The task was to find the biaxial strain in the (0001) plane that brought the minimum direct gap of MgI2 (R-3m) to 3.61 eV, within 0.02 eV. Each run was a PBE+D3(BJ) calculation done in GPAW 26.7.0. We restricted ourselves to -1.5, 0, +1.5 and +3 %, because no calculations could be carried out at any other setting.

As a starting point we chose 0 %. The result was 3.68 eV. We were above the target and did not yet know the direction, so we tested +1.5 %. The result was 3.57 eV. No available setting gave a value within the tolerance. The target of 3.61 eV was between the results for 0 % and +1.5 %, and since these two were neighbours, there was nothing left to test between them. We recorded +1.5 % as the closest, with 3.57 eV, and noted that a straight line between the two results crossed the target at about +1.0 %.